The question here is at which share of S replaced by Te the lattice parameter a of Li2S (antifluorite) reaches 6.4557 Å, within 0.0400 Å. We answer it with PBEsol calculations in Quantum ESPRESSO. The set of settings that can be run is fixed to 0, 25, 75 and 100 %.

To begin, we calculate at 25 %. The result is 5.8632 Å. That is too low, and one run does not tell us which way to go, so we try 100 % next. It gives 6.4469 Å. The result falls within the tolerance, which completes the search.